Here the transverse strain of Zn2TeSe (R3m) should come out at 0.480 %, within 0.050 %. The unknown is the strain along [0001] under uniaxial stress. We search for it with PBEsol runs in VASP 6.6.1. We can only run the calculations at -2, -1, +1 and +2 %.

The first run is at +1 %. It gives -0.245 %. So far the value is too low. Since a crystal that is stretched in one direction usually shrinks across it, the search moves to -2 %. The result is 0.514 %. That is close enough to 0.480 %. The search stops after two runs. If the runs are interpolated, exactly 0.480 % falls at about -1.87 %.